At what biaxial strain in the (010) plane does the density of Ti2SiGe (Pmma) equal 4.597 g/cm³ to within 0.005 g/cm³? This is determined by r2SCAN calculations in VASP. The set of permitted settings is restricted to -1, 0, +1 and +2 %.

A first calculation at 0 % returns 4.658 g/cm³.

Present result: too high. Relevant relation: stretching a crystal usually lowers its density. Next setting: +1 %. Result at +1 %: 4.619 g/cm³.

A straight line through the last two runs reaches the target at about +1.6 %. The nearest available setting is +2 %, which gives 4.595 g/cm³.

The deviation from 4.597 g/cm³ is within the tolerance. The search is complete after three runs.